Which of 13 crystals of space group Imm2 has a shear modulus of 115.46 GPa, within 4.00 GPa? We calculate the shear modulus one candidate at a time with PET-OMAD-S in UPET. Below, each candidate is listed with its volume per atom from earlier calculations.

```
candidate	volume per atom (Å³)
Al5P4N	17.97
Cd2HgS3	24.92
HfMoAs2	17.37
In2AsP	21.48
GaIn2As2N	21.37
Zn5TeSe4	23.43
Si4GeSn	22.54
Zr3Hf3N8	13.13
In5P3N2	20.85
Ga2InAs2P	23.51
TaNbSb2	20.72
Ge4Sn2Pb3C	27.35
Ta3Nb5N8	10.44
```

For crystals of space group Imm2, earlier results mostly pair a larger volume per atom with a lower shear modulus. Candidates are picked with this in mind.

A first run on HfMoAs2 yields 85.66 GPa.

Too low. Moving to a smaller volume per atom, we try Zr3Hf3N8 (13.13 Å³) and get 117.18 GPa.

That matches the target of 115.46 GPa, and the search among crystals stops here.